The pressure of B (diamond) is to be brought to 0.8 GPa, with a tolerance of 1.0 GPa, by varying the volume per atom. All values are obtained from LDA calculations in VASP 6.6.1. Calculations can be carried out at the following settings only: 7.376, 7.697, 8.018, 8.125, 8.338 and 8.659 Å³.

At 8.125 Å³, the calculation yields -2.3 GPa. It is known that a smaller volume means a higher pressure. With the current value too low, the setting is therefore moved to 7.376 Å³, and 18.6 GPa is obtained. If the last two points are joined by a straight line, the target is met at roughly 8.01 Å³. At 8.018 Å³, the nearest setting that can be used, the result is 0.2 GPa. The required value, 0.8 GPa, is reproduced within the tolerance, and the search is concluded.